**Dependence of the mean nearest-neighbour distance of Si12GeSn (R3m) on biaxial strain in the (0001) plane**

Target: mean nearest-neighbour distance of Si12GeSn (R3m) equal to 2.371 Å (tolerance 0.001 Å). Varied: biaxial strain in the (0001) plane. Method: PBEsol, VASP 6.6.1. The data set contains runs at -1.5, -0.75, 0, +0.75 and +1.5 % and at no other settings.

Starting value: 2.368 Å at 0 %.

The current value is too low. Since stretching a crystal usually moves its atoms apart, the next setting is +0.75 %, which gives 2.371 Å. The result matches 2.371 Å within the tolerance. The search ends after two runs.